The task is to find, among 13 indium-doped crystals, one with a change in volume per atom of 0.772 % within 0.100 %. The change in volume per atom is calculated with PBE in the unnamed code, candidate by candidate. Earlier calculations give the following distance to the site's neighbours for the candidates:

| candidate | crystal structure | defect | mean distance to neighbours (Å) |
|---|---|---|---|
| Mg6AlSn | P-6m2 | In-doped, cell of 24 atoms | 3.17 |
| Zn3CdO4 | Cm | In-doped, cell of 32 atoms | 2.11 |
| Zn2CdTe3 | P3m1 | In-doped, cell of 24 atoms | 2.94 |
| BaTiO3 | P6_3/mmc | In-doped, cell of 30 atoms | 2.16 |
| Zn2SiGeAs4 | I-4 | In-doped, cell of 32 atoms | 2.62 |
| K2CdSiSe4 | I-4 | In-doped, cell of 32 atoms | 2.84 |
| TaSiC2 | P3m1 | In-doped, cell of 48 atoms | 2.18 |
| ReMoTe2S2 | Imm2 | In-doped, cell of 24 atoms | 2.68 |
| TiSi2 | Fddd | In-doped, +2.4% biaxial strain in the (001) plane, cell of 36 atoms | 2.81 |
| Mg2SiGeO6 | R3 | In-doped, cell of 40 atoms | 2.13 |
| Pb3TeSeS | P3m1 | In-doped, cell of 24 atoms | 3.03 |
| CaZn2Sb2 | P-3m1 | In-doped, cell of 30 atoms | 2.90 |
| Y2ZnPt | P4/mmm | In-doped, cell of 32 atoms | 3.33 |

In earlier results for indium-doped crystals, the change in volume per atom is mostly smaller where the distance to the site's neighbours is larger. This is used to pick candidates.

The first candidate is In-doped CaZn2Sb2, with a change in volume per atom of 1.806 %. The result is above the target, so the next candidate has a larger distance to the site's neighbours. In-doped Mg6AlSn, at 3.17 Å, gives 0.775 %. With the target, 0.772 %, met, this is the crystal sought. The search ends after two runs.